## Matching a target ionisation energy within films with (10-10) faces

Search among 14 films with (10-10) faces for an ionisation energy of 6.23 eV within 0.08 eV, calculating one candidate at a time with LDA in CP2K. Geometries come from an earlier relaxation with PBE.

The band gap of each candidate is known from earlier calculations.

| candidate | crystal structure | film | band gap (eV) |
|---|---|---|---|
| Al3In3Sb2AsP3(10-10) | P31m | 12.6 Å | 0.6 |
| ZnO(10-10) | wurtzite | 11.4 Å | 0.9 |
| Al5InN6(10-10) | P31m | 9.6 Å | 2.4 |
| Zn3Si2GeN6(10-10) | P31m | 4.7 Å | 1.0 |
| TiSiC2(10-10) | P6_3mc | 14.0 Å | 0.5 |
| Sc2AlN3(10-10) | P-3m1 | 5.4 Å | 1.8 |
| GaN(10-10) | wurtzite | 11.2 Å | 1.4 |
| Si(10-10) | P6_3/mmc | 10.0 Å, H-capped | 0.8 |
| BP(10-10) | wurtzite | 5.5 Å | 1.0 |
| Mg2Zn3SnSe3S3(10-10) | P31m | 18.1 Å | 1.2 |
| Na3Sb(10-10) | P6_3/mmc | 4.6 Å | 0.4 |
| PbS(10-10) | P6_3mc | 14.2 Å | 0.5 |
| Sc2InN3(10-10) | P-3m1 | 8.4 Å | 0.3 |
| SiC(10-10) | P6_3mc | 8.0 Å, H-capped | 2.8 |

The choice is guided by earlier results for films with (10-10) faces: where the band gap is larger, the ionisation energy is mostly higher.

Start with PbS(10-10). Its ionisation energy is 5.09 eV.

That is too low, so the next candidate has a larger band gap: GaN(10-10), with 1.4 eV. It gives 6.05 eV.

Linear estimate from the last two results: band gap about 1.6 eV. Closest remaining is Sc2AlN3(10-10), at 1.8 eV, giving 5.31 eV.

The result for Sc2AlN3(10-10) goes the wrong way. Band gap does not decide everything. Search goes on. A crystal with a larger band gap is required, as the last value is too low. Al5InN6(10-10), whose band gap is 2.4 eV, yields 6.28 eV.

This crystal lies within tolerance of the target, and the search is complete.